Adjusting biaxial strain in the (100) plane to reach a target density for Si3Ge9Sn4 (Cm)

We sought the biaxial strain in the (100) plane at which the density of Si3Ge9Sn4 (Cm) reaches 4.90 g/cm³, within 0.01 g/cm³, using PBE calculations in GPAW 26.7.0. Runs are available at -3, -2, -1 and 0 % and at no other settings.

The first run, at 0 %, gives 4.85 g/cm³. Given that stretching a crystal usually lowers its density, and that the value found so far is too low, the search continues at -1 %. The result there is 4.92 g/cm³. No available setting meets the tolerance. The target, 4.90 g/cm³, lies between the results for the neighbouring settings -1 % and 0 %, of which -1 % comes closer, at 4.92 g/cm³. Interpolating linearly between them places the target at approximately -0.7 %.